### The pressure at which Al3NiW (I4mm) reaches a given lattice parameter c

At what pressure does the lattice parameter c of Al3NiW (I4mm) come to 14.39 Å, within 0.01 Å? This is answered by calculations with PBE, carried out in Quantum ESPRESSO. The data set contains runs for 0, 2.5, 5, 7.5 and 10 GPa, and for no other settings.

The first setting tried is 0 GPa, and the result is 14.43 Å. At this point the value is too high. The search continues on the side given by the fact that pressure usually shortens the lattice parameters, which leads to 2.5 GPa and a result of 14.39 Å. Since this falls within the tolerance, the search is complete.